This study seeks the biaxial strain in the (001) plane that brings the mean nearest-neighbour distance of Pt2SnPb7 (Cm) to 2.912 Å, within 0.001 Å, by means of PBEsol calculations with CP2K. Calculations could be carried out only at -1, -0.5, 0, +0.5 and +1 %.

The first run, at −1 %, gives 2.901 Å.

The current value is too low. As stretching a crystal usually moves its atoms apart, the appropriate next setting is 0 %, for which the calculation returned 2.912 Å.

The result agrees with the target of 2.912 Å within the tolerance, which concludes the search.